**Adjusting strain along [1-100] under uniaxial stress to reach a target Fermi velocity in MoN (NiAs type)**

At which strain along [1-100] under uniaxial stress does MoN (NiAs type) have a Fermi velocity of 6.98 ×10⁵ m/s, to within 0.01 ×10⁵ m/s? Calculations with LAK in VASP are used to answer this. Before these calculations, all structures were relaxed with PBE. We can run the calculations at -4.5, -3, -1.5 and 0 %, and at no other settings.

A first run at 0 % comes out at 7.05 ×10⁵ m/s.
Starting from an end setting gave a result that is too high. The search therefore proceeds in the one direction left open, to -3 %, where the result is 6.98 ×10⁵ m/s.
With this result inside the tolerance, no further runs are needed.